Finding the biaxial strain in the (11-20) plane that gives Al2O3 (R-3c) a desired band gap

We want to find the biaxial strain in the (11-20) plane at which Al2O3 (R-3c) has a band gap of 5.35 eV, to within 0.03 eV, using PBE calculations in Quantum ESPRESSO. Calculations are available only at the following settings: 0, +0.75, +1.5 and +2.25 %.

At 0 %, the first run gives 5.86 eV. Starting at the limit of the range, the first run gave too high a value. The remaining settings all lie on one side of it. Of these, +1.5 % comes next. Its run gives 5.53 eV. A linear estimate from the last two points puts the target near +2.32 %, so we run at +2.25 %, the closest setting, and obtain 5.36 eV. That is close enough to the target of 5.35 eV, and the search stops.

To summarise the procedure, the runs are set out below in the order in which they were carried out.

\begin{tabular}{lr}
\hline
strain (\%) & band gap (eV) \\
\hline
0 & 5.86 \\
1.5 & 5.53 \\
2.25 & 5.36 \\
\hline
\end{tabular}